The question here is which of 10 films that contain indium reaches an ionisation energy of 5.68 eV, give or take 0.03 eV. We calculated the ionisation energy one candidate at a time, using HSE06@PBE in GPAW. We did not relax the structures in this step. They had already been relaxed with PBEsol. We start from the band gaps of the candidates, which were calculated before:

<table>
<tr><th>candidate</th><th>crystal structure</th><th>film</th><th>band gap (eV)</th></tr>
<tr><td>Al2GaIn2P5(010)</td><td>Cm</td><td>6.0 Å</td><td>1.255</td></tr>
<tr><td>AlInAg2Se4(100)</td><td>I-4</td><td>9.0 Å</td><td>1.481</td></tr>
<tr><td>GaInP2(11-20)</td><td>R3m</td><td>6.0 Å</td><td>1.089</td></tr>
<tr><td>GaInS2(100)</td><td>Pmn2_1</td><td>9.4 Å</td><td>1.996</td></tr>
<tr><td>AlGa2InO6(100)</td><td>–</td><td>12 Å, In at the surface</td><td>3.987</td></tr>
<tr><td>AlInSe3(11-20)</td><td>R3c</td><td>6.6 Å</td><td>1.543</td></tr>
<tr><td>AlGa4InAs6(010)</td><td>Cm</td><td>6.1 Å</td><td>0.782</td></tr>
<tr><td>AlGa4InAs2P4(010)</td><td>Cm</td><td>11.9 Å</td><td>1.454</td></tr>
<tr><td>AlInAsP(11-20)</td><td>R3m</td><td>8.1 Å</td><td>1.917</td></tr>
<tr><td>Al2InP3(11-20)</td><td>P3m1</td><td>7.9 Å</td><td>2.081</td></tr>
</table>

Previous results for films that contain indium suggest that the band gap and the ionisation energy tend to rise together: a larger band gap mostly means a higher ionisation energy. We let this guide our choice.

We started with Al2InP3(11-20), which gives 6.04 eV. This is too high, so next we tried a crystal with a smaller band gap: AlInSe3(11-20), whose band gap is 1.543 eV. It gives 6.21 eV. With AlInSe3(11-20) the value moved the wrong way, even though the rule of thumb said otherwise. The band gap alone does not settle it, so we went on. Since the target has been exceeded, AlGa4InAs6(010) is chosen for its smaller band gap of 0.782 eV, and it gives 5.49 eV. A straight line through the last two results puts the target at a band gap of about 0.983 eV. Of the candidates left, GaInP2(11-20) comes nearest (1.089 eV), and it gives 5.68 eV. This crystal fits the target of 5.68 eV, and the search ends after four runs.